To identify which of 11 crystals that contain copper has a mean nearest-neighbour distance of 2.62 Å within 0.03 Å, we calculate the candidates one at a time with PBEsol in VASP.

The table below lists the mean atomic mass of each candidate, which is known beforehand.

```
candidate   structure  mean atomic mass (u)
Al5Cu            Pmmn                  33.1
Rb2CuBiCl6      P-3m1                  65.6
Cu2HgGeS4       I-42m                  66.1
CeCuSn         P6_3mc                 107.5
InCuSnO4         Imma                  51.6
Ca2NiCuO6      P4/mmm                  29.8
Al4CuIr          I422                  60.6
CaCu2SiTe4      I-42m                  88.2
AlCu3Ag4         Pmm2                  81.1
V2Co3Cu3         C2/m                  58.7
NiCu9Pt2       P4/mmm                  85.1
```

For crystals that contain copper, earlier results link a higher mean atomic mass to a larger mean nearest-neighbour distance in most cases, which directs the search. For InCuSnO4, the first candidate, we obtain a mean nearest-neighbour distance of 2.06 Å. Since the result is too low, the next candidate has a higher mean atomic mass. For CeCuSn (107.5 u), we obtain 2.79 Å. The last two results place the target at a mean atomic mass of about 94.5 u on a straight line. Nearest among the remaining crystals is CaCu2SiTe4 (88.2 u), which gave 2.61 Å. The result identifies this crystal as the one sought.